**Finding the pressure that gives ZrHfN2 (P4/mmm) the wanted lattice parameter a**

Goal: find the pressure at which the lattice parameter a of ZrHfN2 (P4/mmm) is 3.1987 Å, give or take 0.0020 Å. The calculations are done with rSCAN in VASP. Only a fixed set of settings is available for runs, namely 0, 3, 6 and 9 GPa.

Starting at 0 GPa, we get 3.2142 Å. So far the result is too high. The physics helps here: pressure usually shortens the lattice parameters. Following that, we go to 6 GPa, which gives 3.1920 Å. The last two runs, joined by a straight line, point to about 4.2 GPa. So we take 3 GPa, the closest available setting, which gives 3.2028 Å. Neither 3 GPa nor 6 GPa gets within the tolerance, even though the target of 3.1987 Å lies between their results and no other setting sits between them. 3 GPa comes closest with 3.2028 Å. Drawing a straight line between the two results gives about 4.1 GPa for the target.

Here are all the runs described above, in the order we did them:

```
pressure (GPa)   a (Å)
0               3.2142
6               3.1920
3               3.2028
```